For SiGe (wurtzite), we search for the biaxial strain in the (0001) plane that yields a mean nearest-neighbour distance of 2.4088 Å, allowing a deviation of 0.0007 Å. Each trial is a calculation with Tersoff in LAMMPS 22 Jul 2025. In answering it, we can draw only on calculations at 0, +1.5, +3 and +4.5 %, the settings at which runs are possible.

A first calculation at +4.5 % returns 2.4110 Å. The result up to this point is too high. It is known that stretching a crystal usually moves its atoms apart, so the setting has to be shifted accordingly, and with +3 % the calculation gives 2.4073 Å. The search ends without a suitable setting. The results for the neighbouring settings +3 % and +4.5 % lie on either side of the target of 2.4088 Å, but neither falls within the tolerance. The closer of the two is +3 %, with 2.4073 Å, and a straight line between the two results would reach the target at about +3.6 %.